**Matching a required density among crystals of three elements**

The task is to find, among 13 crystals of three elements, one with a density of 8.93 g/cm³ within 0.30 g/cm³. Candidates are calculated one by one with r2SCAN in VASP. The table lists the known mean atomic mass of every candidate.

```json
[
  {"candidate": "TiCoSi", "structure": "half-Heusler", "mean atomic mass (u)": 45.0},
  {"candidate": "SrTiTe3", "structure": "P6_3/mmc", "mean atomic mass (u)": 103.7},
  {"candidate": "Ga3AsP2", "structure": "Cc", "mean atomic mass (u)": 57.7},
  {"candidate": "LaMnO3", "structure": "Pnma", "mean atomic mass (u)": 48.4},
  {"candidate": "HfWO5", "structure": "C2/m", "mean atomic mass (u)": 63.2},
  {"candidate": "Ni6SbTe2", "structure": "I4mm", "mean atomic mass (u)": 81.0},
  {"candidate": "Mg2TeS", "structure": "R-3m", "mean atomic mass (u)": 52.1},
  {"candidate": "CuAg5Sn2", "structure": "Pmm2", "mean atomic mass (u)": 105.0},
  {"candidate": "WMo3N4", "structure": "P6_3mc", "mean atomic mass (u)": 66.0},
  {"candidate": "Cd4HgSe5", "structure": "I-4m2", "mean atomic mass (u)": 104.5},
  {"candidate": "WMo3N2", "structure": "Imm2", "mean atomic mass (u)": 83.3},
  {"candidate": "LiHF2", "structure": "R-3m", "mean atomic mass (u)": 11.5},
  {"candidate": "CrCdTe2", "structure": "R3m", "mean atomic mass (u)": 104.9}
]
```

Earlier results for crystals of three elements show that those with a higher mean atomic mass mostly have a higher density. This guides the choice among the candidates.

The first candidate is LiHF2, with a density of 2.33 g/cm³. The result is too low. A crystal with a higher mean atomic mass follows, Ni6SbTe2 at 81.0 u, and gives 8.88 g/cm³. This crystal meets the target of 8.93 g/cm³ within the tolerance and is the one that was looked for.